At which pressure does the lattice parameter a of Ca3Au8 (Im-3m) reach 9.9816 Å, within 0.0200 Å? Calculations with MACE-MPA-0 in MACE answer this. Only the settings 0, 1.5, 3, 4.5 and 6 GPa are available for runs.

A first run at 0 GPa gives 10.0859 Å.

A value that is too high calls for a change of setting. Since pressure usually shortens the lattice parameters, the change went toward 3 GPa. This gave 9.8850 Å.

A straight line through the last two runs reaches the target at about 1.6 GPa. The nearest available setting is 1.5 GPa. It gives 9.9705 Å.

This matches the target within the tolerance, so the search ends after three runs.